Using SIESTA 5.4.2 with PBEsol, a series of runs for TiNbGe2 (Amm2) was made to locate the biaxial strain in the (100) plane that gives a volume per atom of 16.616 Å³ to within 0.020 Å³. Runs are restricted to -0.75, 0, +0.75 and +1.5 %.

At 0 %, the initial value is 16.312 Å³.

So far the result is too low, and stretching a crystal usually gives it more volume. The search therefore moves to +1.5 %, where the value is 16.605 Å³.

The result meets the target of 16.616 Å³ within the tolerance, which ends the search.